Aim: the strain along [1-100] under uniaxial stress that brings the band gap of Ga3InTe4 (P3m1) to 0.55 eV, within 0.01 eV. Method: HSE06@PBE in GPAW. The crystal structures were relaxed beforehand with PBE+D3(BJ). The set of settings I can compute is fixed to 0, +0.5, +1 and +1.5 %, and no other setting can be checked.

The first run, at 0 %, gives 0.64 eV. +1 % is my second choice: the first run sat at one end of the available settings and returned a value that was too high, so the remaining options all lie on one side. The run with +1 % gives 0.59 eV. From a straight line through the last two results, I expect the target near +1.80 %. At +1.5 %, the nearest setting I can use, the result is 0.55 eV. With this the target is met, and I close the search after three runs.